### A target mean nearest-neighbour distance in crystals that contain chlorine

The goal: among 13 crystals that contain chlorine, find a mean nearest-neighbour distance of 3.21 Å. Within 0.03 Å is fine. The mean nearest-neighbour distance comes from r2SCAN, run in VASP 6.6.1, candidate by candidate.

First, the mean atomic mass. We already have it for all of them:

| candidate | structure | mean atomic mass (u) |
|---|---|---|
| CsSnI2Cl | P4/mmm | 108 |
| Cs2ReCl6 | Fm-3m | 74 |
| CsKICl | R3m | 84 |
| InCl | Cmcm | 75 |
| AgCl | Cmcm | 72 |
| PbClF | P6_3/mmc | 87 |
| RbKTiCl6 | F-43m | 43 |
| TlCl | rock salt | 120 |
| Cs2PtCl4 | P4/mmm | 86 |
| Na2InH4ClO4 | P4/nmm | 22 |
| LuYCl6 | Fm-3m | 60 |
| LaTeCl | P4/nmm | 101 |
| KLiSn4Cl10 | I422 | 55 |

In crystals that contain chlorine, earlier results link the two. A higher mean atomic mass mostly means a larger mean nearest-neighbour distance. We let that steer the choice.

First candidate: Na2InH4ClO4. Result: 1.41 Å.

That's below the target. We go for a higher mean atomic mass: TlCl, with 120 u. Result: 3.22 Å.

That does it. The value for TlCl is 3.22 Å, within range of 3.21 Å.